**Searching among crystals that contain tellurium for a given maximum zone-centre phonon frequency without LO shift**

Which of 14 crystals that contain tellurium reaches a maximum zone-centre phonon frequency without LO shift of 218.1 cm⁻¹, within 10.0 cm⁻¹? To answer this, the maximum zone-centre phonon frequency without LO shift is calculated with PET-MAD-S 1.6 in UPET 0.3.1, one candidate after another. Each candidate's mean atomic mass is available beforehand and is given in the following table.

| candidate | mean atomic mass (u) |
|---|---|
| In2SnTe2S2 (I-4m2) | 95.4 |
| ZnPbTe2 (P-4m2) | 131.9 |
| Cd5TeS4 (R-3m) | 81.8 |
| MgBeHg2Te4 (P3m1) | 118.1 |
| Hg5Te2Se2S (R3m) | 144.8 |
| Zn4CdTe2S3 (R3m) | 72.5 |
| Li2WGeTe6 (R3) | 103.6 |
| HfTiTe4 (Pc) | 122.8 |
| Cd4Te2SeS (Pm) | 102.0 |
| Mg2Cd3Te4S (Cm) | 92.8 |
| Cd8Te4Se3S (C2/m) | 104.9 |
| Ge2Sn2Te3Se (Cm) | 105.6 |
| AlAgTe2O8 (P2/c) | 43.2 |
| Mg2Zn3HgTe6 (P3m1) | 100.9 |

The choice of candidates is guided by earlier results for crystals that contain tellurium, in which the maximum zone-centre phonon frequency without LO shift is mostly lower where the mean atomic mass is higher. Starting with ZnPbTe2, the calculation gives a maximum zone-centre phonon frequency without LO shift of 158.5 cm⁻¹. The result is too low, so a candidate with a lower mean atomic mass is needed, and HfTiTe4, at 122.8 u, gives 216.1 cm⁻¹. It follows that this is the crystal being looked for, found after two runs.